# A search for a set density across crystals of four elements

We calculate the density of 12 crystals of four elements one by one with optB86b-vdW in VASP until one lands within 0.200 g/cm³ of 8.147 g/cm³. The mean atomic mass is known beforehand for each candidate:

```
candidate           mean atomic mass (u)
Ga2In4Sb5P (P3m1)                  103.2
TiTaNbAl5 (P4/mmm)                  57.1
Bi4Te4SeS (P2/m)                   145.7
MgPb5Te3Se3 (P3m1)                 140.0
RbWAs2F (P4/mmm)                    87.6
Li2InRhO4 (P-3m1)                   37.0
Ge4TeSeS2 (Pm)                      70.2
MgScGaO4 (R3m)                      29.0
MgScSe2I (I-4m2)                    70.8
ReMoSe2S2 (P-6m2)                   84.0
W2TeSe2S (P3m1)                    114.2
WMoSe2S2 (P-6m2)                    83.6
```

For crystals of four elements, earlier results link a higher mean atomic mass to a higher density in most cases, and the search follows this trend.

First, Li2InRhO4 yields 4.831 g/cm³. The result falls short of the target. We move to a higher mean atomic mass and take W2TeSe2S (114.2 u), which yields 9.027 g/cm³. From the last two results, a linear estimate gives a mean atomic mass of about 98.0 u. The closest candidate left is Ga2In4Sb5P (103.2 u), which gives 5.394 g/cm³. The search ends without a match. The results so far and the search rule put the wanted crystal at a mean atomic mass between 103.2 u and 114.2 u, but no untried candidate falls in that range. The closest result belongs to W2TeSe2S, at 9.027 g/cm³.